# Tuning the density of Ga3As2P (P3m1) by biaxial strain in the (0001) plane

For Ga3As2P (P3m1) we search for the biaxial strain in the (0001) plane that gives a density of 4.708 g/cm³ within 0.009 g/cm³. Each run is a SevenNet-0 calculation in SevenNet. The setup allows runs at -1.5, -0.75, 0, +0.75 and +1.5 % and at nothing in between.

We start at 0 % and get 4.751 g/cm³. Our last value was too high, and since stretching a crystal usually lowers its density, we know where to look next. The run at +1.5 % gives 4.663 g/cm³.

Drawing a straight line through the last two points puts the target near +0.73 %. So we go to +0.75 %, which gives 4.707 g/cm³. That is within the tolerance, so the search ends here.

Below is the full list of runs, in the same order as they were made.

```
strain (%)  density (g/cm³)
0                     4.751
1.5                   4.663
0.75                  4.707
```